Selecting from crystals that contain selenium by minimum direct gap

Here we search 10 crystals that contain selenium for a minimum direct gap of 0.92 eV within 0.03 eV. We run PBE+D3(BJ) calculations in VASP 6.6.1, one candidate after the other. From earlier calculations we already know the formation energy of every candidate. These values are collected in the following table.

```
candidate,structure,formation energy (eV/atom)
ZrSn3Se6S2,P3m1,-0.663
Bi6Te4Se3S2,Cm,-0.329
Ga4In4Se5S3,P3m1,-0.534
CdPbSeS,P3m1,-0.412
AuSbP2Se6,C2,-0.053
TeSe11,C2,0.000
MgCdSeS,P3m1,-0.984
Hf3SnSe5S3,P3m1,-1.221
NbSe2Br2,C2/m,-0.871
HfPtSe2S2,Pm,-0.893
```

We can use what is known about crystals that contain selenium. In earlier results, those with a higher formation energy mostly had a smaller minimum direct gap, and we choose the next candidate accordingly.

1. We begin with Bi6Te4Se3S2, which gives 0.18 eV.
2. That is too low, so we turn to a crystal with a lower formation energy: Hf3SnSe5S3, with -1.221 eV/atom. It gives 0.95 eV.

This result agrees with 0.92 eV within the tolerance, and the search ends with this crystal after two runs.